# Pressure required for a specified lattice parameter a in ZnS (wurtzite)

Objective: find the pressure at which the lattice parameter a of ZnS (wurtzite) reaches 3.6698 Å, within 0.0100 Å. Method: PBEsol calculations in GPAW 26.7.0. The set of permitted settings is 0, 4, 8 and 16 GPa. Runs outside this set are not possible.

The search starts at 0 GPa, which gives 3.7809 Å. Value so far: too high. Known behaviour: pressure usually shortens the lattice parameters. Next setting: 8 GPa, result 3.6718 Å. The target of 3.6698 Å is met within tolerance, and the search stops here.